The question is which of 13 crystals of space group P4mm has a density of 9.13 g/cm³, within 0.30 g/cm³. I calculated the density with LDA in the unnamed code, one candidate at a time. The mean atomic mass is already known for every candidate:

```
candidate,mean atomic mass (u)
Ba2ZrTiO6,50.97
BaCaHf2O6,63.04
Zr2InAg,101.28
Ti2InAg,79.61
Cu2Ag2PF,65.47
KNbO3,36.00
Cu2Ag2PI,83.45
Hf2InAg,144.92
BaTiO3,46.64
ZrHfAs3Se,95.58
MnFeNiPt,91.14
Cu2Ag2PBr,75.62
ZnSnO2,54.02
```

For crystals of space group P4mm, earlier results suggest that those with a higher mean atomic mass mostly have a higher density too. That helps narrow down which candidate to try.

1. Cu2Ag2PI comes first, at 7.23 g/cm³.
2. Too low. Moving to a higher mean atomic mass, the next candidate is Zr2InAg (101.28 u), which gives 8.34 g/cm³.
3. Too low means going to a higher mean atomic mass. For Hf2InAg (mean atomic mass 144.92 u) the result is 12.29 g/cm³.

After three runs, I have to report that the search came up empty. The results and the search rule both point to a mean atomic mass somewhere between 101.28 u and 144.92 u, and there's no untried candidate in that interval. Zr2InAg's value of 8.34 g/cm³ was the nearest we got.